Which of 11 crystals of three elements has an effective electron mass of 0.12 mₑ, to within 0.03 mₑ? The effective electron mass is obtained candidate by candidate from r2SCAN calculations in VASP 6.6.1. From earlier calculations, the candidates have the following values of minimum direct gap.

```
candidate,structure,minimum direct gap (eV)
Zn6TeS5,C2,2.184
TaNbO5,Cmcm,1.740
ZrPtGe,half-Heusler,2.155
SiCO4,P-6m2,6.163
BaPdTe,I4_1md,0.531
RbGeI3,R3m,1.029
AlIn3N4,Cm,0.747
RbCdCl3,P6_3mc,4.207
In2H2C,I-4m2,1.324
LuYO3,Pnma,4.962
YTlS2,R-3m,2.959
```

The choice of candidates rests on a trend seen in earlier results for crystals of three elements, where a larger minimum direct gap mostly comes with a larger effective electron mass.

The first candidate is YTlS2, with an effective electron mass of 1.02 mₑ. This is too high, so a crystal with a smaller minimum direct gap is taken next: BaPdTe, whose minimum direct gap is 0.531 eV. It gives 0.15 mₑ. The result matches the target of 0.12 mₑ within the tolerance, so this is the crystal that was looked for.